The task is to pick out, from 12 crystals that contain silicon, one with a volume per atom of 29.1 Å³ within 0.8 Å³. The candidates are calculated singly with rev-vdW-DF2 in VASP.

Below is the mean atomic mass for every candidate, known before the search starts.

```
candidate      structure  mean atomic mass (u)
SiSbTe3              R-3                   107
Si3GeO8             C2/m                    24
Si2Ge2SnC           P3m1                    55
NiIrSi2           Pmc2_1                    77
Si3SnC6              R3m                    28
Nb3Ru3Si2GeSn         Pm                    83
NaAlSi            P4/nmm                    26
Si3Ge2PbC2          P3m1                    58
SiI3                C2/m                   102
SiGe4C3             P3m1                    44
SiGeSn2              R3m                    85
Si2SnPbC2           P3m1                    68
```

Among crystals that contain silicon, a higher mean atomic mass has mostly gone with a larger volume per atom in earlier results, so that is our guide here.

The search opens with NaAlSi. Its volume per atom is 20.6 Å³. The result is below the target, so the next pick has a higher mean atomic mass. That is Si2Ge2SnC, with 55 u, and it gives 18.4 Å³. The result for Si2Ge2SnC moved away from the target, against the rule of thumb, so the mean atomic mass is not all that matters. We carry on with the search. Since we fell short, the next candidate is SiGeSn2, whose mean atomic mass is higher at 85 u. It comes out at 28.6 Å³. This is the one we were looking for, found after three runs.